Target: a band gap of 0.97 eV for WTe2 (P6_3/mmc), within 0.01 eV. Setting: number of layers. Method: rev-vdW-DF2 in Quantum ESPRESSO 7.5. Calculations are available only at 1, 2, 3 and 4 layers.

The first run, at 1 layer, gives 1.11 eV.

The search began at an end of the available settings. That result exceeds the target. The next candidate is 3 layers, on the only side left. It yields 0.97 eV.

The target is reached within the tolerance. In total, two runs were made.